Biaxial strain in its plane needed to reach a target mean nearest-neighbour distance in C (single layer)

At which biaxial strain in its plane does the mean nearest-neighbour distance of C (single layer) reach 1.470 Å, within 0.002 Å? This is answered here by calculations with PET-OMat-S in UPET 0.3.1. Calculations are available only at the following settings: 0, +0.8, +1.6 and +3.2 %.

The first run, at 0 %, gives 1.425 Å. The value so far is too low. Since stretching a crystal usually moves its atoms apart, the next setting to try is +1.6 %, which gives 1.448 Å. A straight line through the last two runs reaches the target at about +3.13 %. The nearest available setting is +3.2 %, which gives 1.470 Å. The value is within the tolerance, which completes the search after three runs.